**Target formation energy: a search among crystals of space group Fm-3m**

Search over 8 crystals of space group Fm-3m. Target formation energy: −2.42 eV/atom within 0.10 eV/atom. Each candidate is a separate PBE calculation in GPAW.

Table of mean nearest-neighbour distances, one per candidate, from earlier calculations:

| candidate | mean nearest-neighbour distance (Å) |
|---|---|
| Ti3Ta | 2.83 |
| TiTl2AgF6 | 2.25 |
| La2CrFeO6 | 2.11 |
| K2ReI6 | 3.04 |
| TiMoPb2O6 | 2.16 |
| AlAg3 | 2.82 |
| Sr2TiNbO6 | 2.16 |
| Rb2TeCl6 | 2.82 |

The search relies on earlier results for crystals of space group Fm-3m. In these, the formation energy is mostly higher where the mean nearest-neighbour distance is larger.

1. Starting candidate: TiMoPb2O6, with −1.88 eV/atom.
2. Too high. So the next pick has a smaller mean nearest-neighbour distance. La2CrFeO6, with 2.11 Å, gives −2.48 eV/atom.

This crystal fits. The search is complete after two runs.